# Looking through crystals that contain germanium for a set minimum direct gap

Which of 14 crystals that contain germanium has a minimum direct gap of 3.360 eV, within 0.100 eV? The minimum direct gap is calculated with r2SCAN+rVV10 in VASP, one candidate at a time. Before these calculations, the structures had already been relaxed with PBEsol.

The following table lists the known mean atomic mass of each candidate:

```
candidate  structure  mean atomic mass (u)
ZnGa2GeO6       I4/m                    37
Cd2SiGeN4       P2_1                    48
SrAlGeH         P3m1                    47
ZrGeC2          P3m1                    47
Au2GeS3           Cc                    94
Ge2SiN4       P2_1/m                    33
SiGe2SnO8       C2/m                    35
Ag2GeS3           Cc                    64
Ge2SnSe2S       P3m1                    76
ZrHf2GeO8       Amm2                    54
Mg2TiGeO6         R3                    27
SiGeSn2O8       Pmmm                    39
SnGeSiC       Pmn2_1                    58
Si3GeO8          P-4                    24
```

For crystals that contain germanium, the mean atomic mass and the minimum direct gap tend to move in opposite directions. Earlier results show that a higher mean atomic mass mostly means a smaller minimum direct gap. The search follows that hint.

The first candidate is ZnGa2GeO6. Its minimum direct gap comes out at 0.665 eV.

The result is too low. The next pick is Si3GeO8, with a lower mean atomic mass of 24 u. It returns 5.748 eV.

This is above the target. A candidate with a higher mean atomic mass should help, and SiGe2SnO8 has one, at 35 u. Its result is 2.545 eV.

Drawing a straight line through the last two results suggests a mean atomic mass of about 32 u. Next is Ge2SiN4, which comes nearest with 33 u. It returns 3.421 eV.

That makes this crystal the answer. It took four runs to find it.